**Which of the crystals that contain tellurium has the wanted effective electron mass?**

Using LDA in CP2K 2026.2, we calculate the effective electron mass of 12 crystals that contain tellurium one at a time until one reaches 0.171 mₑ, within 0.010 mₑ. Previous calculations supply the minimum direct gap for all candidates, which the table shows.

\begin{tabular}{lrr}
\hline
candidate & structure & minimum direct gap (eV) \\
\hline
Mg6Te5Se & P3m1 & 1.8 \\
ZnCdTe2 & R3m & 0.8 \\
AsTeI & P3m1 & 1.1 \\
ZnGa2Te4 & I-4 & 1.1 \\
Mg4Te2SeS & P-42m & 1.8 \\
Mg4TeSe3 & P3m1 & 1.4 \\
Zn4Te2SeS & P-42m & 0.9 \\
Mg6Te2SeS3 & Pmm2 & 1.9 \\
MgZn3Te2Se2 & P3m1 & 0.3 \\
Cd5TeSeS3 & Imm2 & 0.4 \\
LaYTe3 & P3m1 & 0.8 \\
ZnCd2Te2Se & Imm2 & 0.5 \\
\hline
\end{tabular}

Earlier results on crystals that contain tellurium point to a trend: where the minimum direct gap is larger, the effective electron mass is mostly larger. This trend guides the choice. For Mg6Te2SeS3, our first candidate, the effective electron mass is 0.199 mₑ. Since the value lies above the target, we move to a smaller minimum direct gap and take Mg6Te5Se, at 1.8 eV. It yields 0.190 mₑ. The value is too high. Next comes Mg4TeSe3, whose minimum direct gap of 1.4 eV is smaller, and it gives 0.171 mₑ. This crystal meets the requirement, and we end the search.